Which of 14 crystals that contain gallium has a mean nearest-neighbour distance of 2.46 Å, within 0.03 Å? You calculate the mean nearest-neighbour distance for one candidate at a time with MS2 in GPAW 26.7.0.

For each candidate you already know the mean atomic mass, as listed here.

```
candidate              mean atomic mass (u)
GaAlAs2 (Cm)                          61.64
AlGaInAsP2 (Pmm2)                     58.07
Ga2AsP (P-4m2)                        61.34
GaAs (wurtzite)                       72.32
ScGaPd2 (Heusler)                     81.88
CsGa7 (R-3m)                          77.62
ZrGaAu (half-Heusler)                119.31
GaInP2 (R3m)                          61.62
GaAlP2 (P3m1)                         39.66
LiGaSi (half-Heusler)                 34.92
AlGa2Sb2As (Cm)                       80.81
ScAlGaN3 (I4mm)                       30.61
GaAlSb2 (P-4m2)                       85.06
ScGaN2 (P3m1)                         35.67
```

We pick candidates with a simple rule that holds for crystals that contain gallium: a higher mean atomic mass usually comes with a larger mean nearest-neighbour distance.

1. The first candidate is GaAlSb2, and its mean nearest-neighbour distance comes out as 2.65 Å.
2. That is too high, so the next candidate has a lower mean atomic mass: GaAlAs2, with 61.64 u. It gives 2.46 Å.

That matches the target of 2.46 Å, and the search ends after two runs.